At which thickness of a film with (010) faces does the minimum direct gap of MgSiN2 (Pna2_1) come to 2.974 eV, within 0.010 eV? Calculations with PBE in Quantum ESPRESSO are used to answer this. Only the following settings can be computed: 6.5, 9.7, 13 and 16.2 Å.

The initial run is at 16.2 Å. It gives 3.228 eV. The first run used the setting at one end of the range. Its value was too high. Only settings on one side are left, so 9.7 Å is next. It gives 3.105 eV.

Continuing in the same direction, the next run is at 6.5 Å and yields 2.975 eV. The value falls inside the tolerance, which ends the search.